## Using the strain along [001] under uniaxial stress to bring the density of TiGa (P4/mmm) to a wanted value

For TiGa (P4/mmm), we look for the strain along [001] under uniaxial stress at which the density comes to 6.446 g/cm³, allowing a deviation of 0.005 g/cm³. Each run uses PBEsol in VASP. Calculations are available only at the following settings: -2.4, -1.2, 0, +1.2 and +2.4 %.

The first run, at +2.4 %, gives 6.407 g/cm³. So far the result is too low. We know that stretching a crystal usually lowers its density. Following that, the next run uses 0 % and yields 6.460 g/cm³. Now the target is bracketed by 0 % and +2.4 %. A run at +1.2 % yields 6.434 g/cm³. The settings 0 % and +1.2 % are neighbours, and the target of 6.446 g/cm³ lies between their results, yet neither result is close enough. The nearer one is +1.2 %, with 6.434 g/cm³. A straight line between the two results reaches the target at about +0.6 %.

All of the runs discussed in the steps above are summarised in the table that follows, in the order they were made.

| strain (%) | density (g/cm³) |
|---|---|
| 2.4 | 6.407 |
| 0 | 6.460 |
| 1.2 | 6.434 |